### Searching hafnium vacancies for a given defect formation energy

The question is which of 14 hafnium vacancies has a defect formation energy of 5.6 eV, within 0.4 eV. The defect formation energy is calculated with MACE-MPA-0+D3(BJ) in MACE, for one candidate at a time. For each candidate, the outward shift of the neighbours is already known from earlier calculations. The following table gives these values.

```json
[
  {"candidate": "Hf3TiO8", "crystal structure": "I-42m", "defect": "Hf vacancy (4-fold site), cell of 23 atoms", "mean outward shift of neighbours (Å)": 0.20},
  {"candidate": "ZrHf2TiO8", "crystal structure": "C2/m", "defect": "Hf vacancy, cell of 35 atoms", "mean outward shift of neighbours (Å)": 0.21},
  {"candidate": "ZrHfO4", "crystal structure": "P-4m2", "defect": "Hf vacancy, cell of 23 atoms", "mean outward shift of neighbours (Å)": 0.35},
  {"candidate": "HfGeO4", "crystal structure": "Cmmm", "defect": "Hf vacancy, cell of 23 atoms", "mean outward shift of neighbours (Å)": 0.08},
  {"candidate": "ZrHfSiGeO8", "crystal structure": "I-4", "defect": "Hf vacancy, cell of 47 atoms", "mean outward shift of neighbours (Å)": 0.14},
  {"candidate": "ZrHf2S6", "crystal structure": "C2/m", "defect": "Hf vacancy, cell of 26 atoms", "mean outward shift of neighbours (Å)": -0.04},
  {"candidate": "Zr3Hf3N8", "crystal structure": "Imm2", "defect": "Hf vacancy (6-fold site), cell of 27 atoms", "mean outward shift of neighbours (Å)": 0.18},
  {"candidate": "HfSiC2", "crystal structure": "P3m1", "defect": "Hf vacancy (site 1 of 3), cell of 35 atoms", "mean outward shift of neighbours (Å)": -0.10},
  {"candidate": "HfPtS4", "crystal structure": "C2/m", "defect": "Hf vacancy, cell of 35 atoms", "mean outward shift of neighbours (Å)": -0.37},
  {"candidate": "HfSnSe2S2", "crystal structure": "P3m1", "defect": "Hf vacancy, −3.6% biaxial strain in the (0001) plane, cell of 23 atoms", "mean outward shift of neighbours (Å)": 0.13},
  {"candidate": "ZrHfTeO3", "crystal structure": "–", "defect": "Hf vacancy, sheet, cell of 23 atoms", "mean outward shift of neighbours (Å)": 0.30},
  {"candidate": "HfSnS4", "crystal structure": "P-3m1", "defect": "Hf vacancy, cell of 23 atoms", "mean outward shift of neighbours (Å)": -0.12},
  {"candidate": "ZrHf3Se3S5", "crystal structure": "Cm", "defect": "Hf vacancy (next to 4 S and 2 Se), cell of 23 atoms", "mean outward shift of neighbours (Å)": 0.01},
  {"candidate": "HfSeS", "crystal structure": "P3m1", "defect": "Hf vacancy (next to 6 S), cell of 35 atoms", "mean outward shift of neighbours (Å)": 0.28}
]
```

Earlier results for hafnium vacancies show that those with a larger outward shift of the neighbours mostly have a higher defect formation energy. This guides the choice. The search starts with the Hf vacancy in HfSnS4. It gives 7.3 eV. Since this is too high, the Hf vacancy in HfPtS4 is chosen next. Its outward shift of the neighbours, −0.37 Å, is smaller. It gives 6.0 eV. This crystal is the one sought. The search took two runs.